Find the pressure that brings the maximum atomic spin moment of Ba2TaFeO6 (P4/mmm) to 2.940 μB within 0.030 μB. Calculations use PBEsol in VASP. Restrict the search to 0, 3, 6, 9 and 12 GPa, since these are the only settings at which runs can be carried out.

A first calculation at 6 GPa yields 3.096 μB. Since the result exceeds the target and one run gives no direction, we next try 9 GPa and obtain 2.953 μB. This is within the tolerance of the target, so the search ends here.